**Finding the strain along [001] under uniaxial stress that gives Hf2GeN4 (I-42d) the wanted volume per atom**

To find the strain along [001] under uniaxial stress that brings the volume per atom of Hf2GeN4 (I-42d) to 12.576 Å³, within a tolerance of 0.020 Å³, a sequence of PBEsol calculations was run with the unnamed code. Because runs can be performed only at -2.4, -1.2, 0, +1.2 and +2.4 %, the discussion that follows is confined to these settings.

Starting at +1.2 %, one obtains 12.652 Å³. The result so far was too high, and since stretching a crystal usually gives it more volume, the next run used −1.2 %, which gave 12.500 Å³. A straight line through the last two runs reaches the target at about 0.0 %, and the nearest available setting, 0 %, gives 12.576 Å³. Since this meets the target of 12.576 Å³ within the tolerance, the search ended here, having required three runs in all.